I look among 10 films with (010) faces for one with an electron affinity of 2.46 eV, to within 0.07 eV. Each candidate is calculated in turn with r2SCAN in VASP 6.6.1. I did not relax the structures with the method used for these numbers. They were relaxed with PBEsol first. I collect the band gap of each candidate from earlier calculations in the table below.

| candidate | crystal structure | film | band gap (eV) |
|---|---|---|---|
| Al3GaS6(010) | Cm | 3.6 Å | 2.07 |
| Ge3Sn(010) | P2_1/m | 8.2 Å, H-capped | 1.39 |
| Ga2In3AsP4(010) | Imm2 | 8.1 Å | 1.24 |
| InBr(010) | Cmcm | 6.0 Å | 2.69 |
| KClO3(010) | – | 11 Å, O at the surface | 5.66 |
| Si2Ge3C(010) | Cm | 3.6 Å | 0.90 |
| Ga2HgSe2(010) | C2/m | 5.6 Å | 0.99 |
| Mg2ZnHg2Te5(010) | Cm | 6.8 Å | 1.82 |
| Al3Ga2AsP4(010) | Cm | 7.8 Å | 1.55 |
| Au2S3(010) | Fdd2 | 10.6 Å | 0.45 |

In earlier results for films with (010) faces, band gaps and electron affinities mostly move in opposite directions, a larger band gap with a smaller electron affinity. That guides which candidate I try. I begin with Al3Ga2AsP4(010) and get 4.25 eV. Since the value is too high, I pick InBr(010), whose band gap is larger at 2.69 eV. Result: 2.46 eV. This is the crystal sought. Search finished after two runs.